For HfO2 (P4_2/nmc), we ask which strain along [001] under uniaxial stress gives a band gap of 4.375 eV, with a tolerance of 0.010 eV, and answer it with LDA runs in VASP. We used structures previously relaxed at the PBEsol level. Runs can be performed at -2.4, -1.2, 0, +1.2 and +2.4 %, but not at any intermediate setting.

At 0 %, the first result is 4.449 eV.

This is too high, and one run does not show which way to go, so we try -1.2 %, which gives 4.368 eV. This matches the target of 4.375 eV within the tolerance, so the search ends.